Required biaxial strain in the (110) plane for a target volume per atom in TiSnPb2O6 (P4mm)

Task: find the biaxial strain in the (110) plane at which the volume per atom of TiSnPb2O6 (P4mm) reaches 14.24 Å³, within 0.03 Å³. Calculations use MACE-MPA-0 in MACE. We can run at 0, +1.2, +2.4 and +3.6 % and at no other setting.

The first run is at 0 %. It gives 13.57 Å³.

The value so far is too low. Since stretching a crystal usually gives it more volume, the next setting is +1.2 %. It gives 13.79 Å³.

A linear estimate puts the target near +3.7 %. The run at +3.6 %, the nearest available, gives 14.26 Å³.

The result is close enough to 14.24 Å³. The search ends here, after three runs.